# Finding the biaxial strain in the (0001) plane that gives SnS2 (CdI2 type) a chosen band gap

The aim is to find the biaxial strain in the (0001) plane for which SnS2 (CdI2 type) has a band gap of 1.01 eV, with a tolerance of 0.01 eV. Each run is a calculation with LDA (VWN) in FLEUR. Before these calculations, all structures had been relaxed with PBE+D3(BJ). Calculations are available only at the following settings: -1, -0.5, 0, +0.5 and +1 %.

The first run, at -0.5 %, gives 1.08 eV. This value is too high. With only one run we cannot tell in which direction to move, so we try +0.5 % next and get 0.97 eV. A straight line through the two latest points meets the target at roughly +0.14 %, so the next run is at the nearest available setting, 0 %. It yields 1.01 eV. This is within the tolerance, so the search stops here.